To find the strain along [010] under uniaxial stress that brings the volume per atom of NbWMo2S8 (Cm) to 17.17 Å³ (within 0.03 Å³), a series of GFN1-xTB calculations was run in tblite. Runs are available only at -2.4, -1.2, 0, +1.2 and +2.4 %.

First, at -2.4 %: 16.62 Å³. So far the value is too low, and stretching a crystal usually gives it more volume. On that basis 0 % is next. Outcome: 16.89 Å³.

From the last two points, a linear estimate places the target at about +2.5 %. The run at +2.4 %, the closest setting, returns 17.15 Å³. This lies within tolerance of the target of 17.17 Å³, and the search ends after three runs.